### CsKCl2 (R-3m): matching a target volume per atom through the biaxial strain in the (0001) plane

Our goal was a volume per atom of 36.475 Å³, within 0.030 Å³, for CsKCl2 (R-3m). The question was which biaxial strain in the (0001) plane gave this, and we found out by calculation with SevenNet-0+D3(BJ) in SevenNet. We could only run calculations at -0.5, 0, +0.5 and +1 %, so we limited the search to these settings.

We started at 0 % and got 36.289 Å³.

At this point the value was too low. We knew that stretching a crystal usually gives it more volume, so we chose +1 % as the next setting, on the side that this pointed to. It gave 36.670 Å³.

Using a linear estimate from the last two runs, we expected the target at about +0.49 %. The run at +0.5 %, the nearest available setting, gave 36.484 Å³.

This was within the tolerance, so the search stopped here.